The question is at which share of Hf replaced by Zr the lattice parameter a of HfWN2 (P-6) reaches 5.255 Å, within 0.002 Å. I answered it with calculations using PET-MAD-S 1.6 in UPET. As for the grid, it covers 0, 33.3, 66.7 and 100 % and nothing in between, since no other settings could be run.

The first run, at 66.7 %, gives 5.240 Å. To see which way to go from a value that is too low, a second run at 0 % is needed. It gives 5.224 Å.

Since the result got worse, the next try is on the opposite side, at 100 %, with 5.256 Å. That is within tolerance of the target, so the search stops here.